The question is which of 10 crystals that contain nitrogen has a minimum direct gap of 0.87 eV, to within 0.20 eV. Candidates are calculated one after the other with GLLB-SC in GPAW 26.7.0. The crystal structures were relaxed beforehand with PBEsol. The following table gives the known mean atomic mass of each candidate.

```
candidate  structure  mean atomic mass (u)
Zr3Ge3N8          R3                 43.12
AlBN2            R3m                 16.45
Al3BN4          C2/m                 18.47
YSc2AlN4          C2                 32.73
Si3Ge3N8          R3                 29.59
NaCNO            R3m                 16.25
Si3N4         P6_3/m                 20.04
YScGaInN4       P2/m                 46.80
Mg3Al2N4        C2/c                 20.32
Ca2NF          P-3m1                 28.29
```

In crystals that contain nitrogen, the minimum direct gap and the mean atomic mass have mostly varied in opposite directions in earlier results. The search relies on this tendency when choosing candidates. The first candidate is Mg3Al2N4. Its minimum direct gap comes out as 4.94 eV. The result is above the target. Moving to a higher mean atomic mass leads to Zr3Ge3N8, whose mean atomic mass is 43.12 u. The calculation gives 3.91 eV. Since the result is too high, a candidate with a higher mean atomic mass is chosen. YScGaInN4 has a mean atomic mass of 46.80 u and gives 0.93 eV. This crystal meets the target of 0.87 eV within the tolerance. Three runs were needed in total.